## Finding the biaxial strain in the (0001) plane that sets the minimum direct gap of SiO2 (P6_422)

This search determines the biaxial strain in the (0001) plane that brings the minimum direct gap of SiO2 (P6_422) to 5.650 eV (tolerance 0.005 eV). Each run is a PBEsol calculation in VASP. Runs are available only at -1.6, -0.8, 0, +0.8 and +1.6 %.

We begin at 0 % and obtain 5.718 eV. Since the result lies above the target and the direction of change is not yet known, a second run follows at -1.6 %: 5.648 eV. This meets the target of 5.650 eV within the allowed deviation. No further runs are needed.